Selection of a crystal with a chosen band gap from crystals that contain zirconium

This search runs through 14 crystals that contain zirconium to find a band gap of 4.7 eV, allowing 0.1 eV. Calculations with HSEsol in VASP are done for one crystal at a time. The structures used here are those obtained by relaxation with PBEsol.

The mean atomic mass of each candidate is already known and is listed below.

```
candidate	mean atomic mass (u)
Zr2HfTiO8 (I-42m)	44.7
Zr3HfO8 (I-42m)	48.3
BaSrZr2O6 (Fm-3m)	50.3
ZrGeO4 (Cmmm)	38.0
ZrSi3O8 (Cmmm)	25.3
ZrS2 (P4_2/nmc)	51.8
ZrTiPb2O6 (P4/mbm)	64.9
ZrTiPb2O6 (Pmm2)	64.9
ZrCoP (half-Heusler)	60.4
ZrCu2PbTe4 (Pm)	117.0
ZrO2 (P2_1/c)	41.1
ZrTiPb2O6 (P4/mmm)	64.9
ZrCoSb (half-Heusler)	90.6
ZrSnPb2O6 (P4mm)	72.0
```

The choice is guided by earlier results for crystals that contain zirconium. In these, a higher mean atomic mass mostly accompanies a smaller band gap.

The first candidate is ZrCoP. Its band gap comes out as 2.0 eV. To raise the value, a candidate with a lower mean atomic mass is taken: ZrSi3O8, at 25.3 u. The result is 4.7 eV. The target was 4.7 eV. This crystal meets it within the tolerance, so the search stops here.